Biaxial strain in the (0001) plane as a handle on the in-plane stress of Sn2TeSeS2 (P3m1)

Task: find the biaxial strain in the (0001) plane at which the in-plane stress of Sn2TeSeS2 (P3m1) reaches 0.86 GPa, within 0.20 GPa. Each trial is a PBE+D3 calculation in CP2K. Runs can only be set up at the following settings: -2, -1, +1 and +2 %.

The first run, at -1 %, gives -1.06 GPa.

So far the result is too low, and it is known that more stretching needs more tensile stress. The search therefore continues with +1 % and obtains 0.98 GPa. The target of 0.86 GPa is now met within the tolerance, and the search is complete.